Setting the volume per atom of TiO2 (P3_221) by adjusting the share of Ti replaced by Ge

For TiO2 (P3_221), I determine with r2SCAN calculations in VASP the share of Ti replaced by Ge at which the volume per atom comes to 16.55 Å³ within 0.30 Å³. Only the settings 0, 33.3, 66.7 and 100 % could be computed, so the answer has to be chosen from among them.

I start at 66.7 % and obtain 15.03 Å³.

The value so far falls short of the target. To find the right direction, I make a second run at 33.3 % and find 16.44 Å³.

This is close enough to 16.55 Å³ to meet the tolerance, and I stopped there.